Search over biaxial strain in the (111) plane for a target mean nearest-neighbour distance of Ir (fcc)

This search looks for the biaxial strain in the (111) plane at which Ir (fcc) reaches a mean nearest-neighbour distance of 2.7197 Å, within 0.0040 Å. I ran the calculations with PBE in CP2K. Only the settings -0.75, 0, +0.75 and +1.5 % are open to me for calculations.

I started at 0 % and obtained 2.7325 Å.

The last value was too high. Because stretching a crystal usually moves its atoms apart, I chose -0.75 % for the next run, and it gave 2.7120 Å. I found no setting that gives 2.7197 Å within the tolerance. The settings -0.75 % and 0 % are adjacent, and their results lie on either side of the target without reaching it. Of the two, -0.75 % comes closest with 2.7120 Å. Interpolating linearly, the target would be reached at about -0.47 %.